## Search over biaxial strain in the plane normal to [001] for a specified pressure of Li3N (P6/mmm)

This memo sets out a search for the biaxial strain in the plane normal to [001] giving Li3N (P6/mmm) a pressure of -1.36 GPa within 0.20 GPa, using PBE calculations in the unnamed plane-wave code. For this study, calculations are possible at -4.04, -3.37, -0.83, -0.43, +1.58, +2.33 and +3.03 % and at no other setting.

At -3.37 % the result is 4.10 GPa. Because stretching a crystal lowers the pressure in it, a value that is too high points towards -0.43 %. That setting is run next and yields 0.44 GPa. On a linear estimate the target lies at roughly +1.02 %, so the next run was at +1.58 %. It gives -1.48 GPa. The value falls within tolerance, which concludes the search after three runs.